Among 9 crystals that contain indium, which one reaches an effective electron mass of 0.068 mₑ, within 0.010 mₑ? Candidates are calculated one by one with PBEsol+D3(BJ) in GPAW 26.7.0. For the structures themselves, a prior relaxation with r2SCAN was used. Here is the band gap for each candidate, taken from earlier calculations:

```
candidate         band gap (eV)
AlInAsP (Cm)              1.033
ZnIn2SnO6 (R3)            1.223
AlGa2In3P6 (Cm)           0.929
InAlSb2 (P3m1)            0.316
Al2InAsP2 (Imm2)          1.149
Ga3InSbP3 (Cm)            0.391
In2CdSe4 (I-4)            0.918
Ga3InAsP3 (Cm)            0.914
LiInTe2 (P3m1)            0.444
```

The choice is guided by a trend seen in earlier results for crystals that contain indium: a larger band gap mostly goes with a larger effective electron mass. For In2CdSe4, the first candidate, the calculation gives 0.109 mₑ. Too high. Moving to a smaller band gap, the next candidate is Ga3InAsP3 at 0.914 eV, giving 0.073 mₑ. With that, the search is over, since this crystal meets the target within tolerance.